We searched for the biaxial strain in the (001) plane that gave ReMo3Se4S4 (Pm) an in-plane stress of −5.7 GPa, within 0.5 GPa. The calculations used r2SCAN+D3(BJ) in VASP 6.6.1. Runs were possible only at -2.4, -1.2, +1.2 and +2.4 %.

We started at −1.2 %. The result was −2.6 GPa.

The current value was too high. The next step followed from the fact that more stretching needs more tensile stress. We chose −2.4 %. It gave −5.5 GPa. The result was close enough to the target of −5.7 GPa. The search ended after two runs.